Using PBEsol in VASP 6.6.1, we search for the share of Si replaced by Ge that gives HfSiS (P4/nmm) a Grüneisen parameter of 1.65, within a tolerance of 0.01. Only the settings 0, 25, 50, 75 and 100 % can actually be computed here.

At 0 %, the first result is 1.53. We started at the edge of the range and landed too low. From here the search can only go one way, so we try 25 %. This gives 1.55. That step went the right way but not far enough, so we go further, to 50 %. It gives 1.58.

The direction was right, but we are not there yet. At 75 %, further on, we get 1.61. Closer, but short of the target, so the next run is at 100 %, a bit further. Result: 1.65. That meets the target, so we stop after five runs.

All runs so far, listed in the order they were done:

```
share replaced (%)  Grüneisen parameter at 300 K
0                                           1.53
25                                          1.55
50                                          1.58
75                                          1.61
100                                         1.65
```